### Using the share of Sb replaced by P to reach a given lattice parameter c for AlGaSbAs (P3m1)

We look for the share of Sb replaced by P that brings the lattice parameter c of AlGaSbAs (P3m1) to 6.574 Å, with a tolerance of 0.020 Å, using MACE-MPA-0+D3(BJ) calculations in MACE 0.3.16. The runs are restricted to 0, 33.3, 66.7 and 100 %, and no other settings can be used.

At 33.3 %, the first calculation gives 6.693 Å. The value is too high. A second run, at 100 %, is needed to see which direction helps, and it gives 6.442 Å. A straight line through the last two runs reaches the target at about 65 %. The nearest available setting is 66.7 %, which gives 6.560 Å. As this falls within the tolerance, we stop the search, having made three runs in total.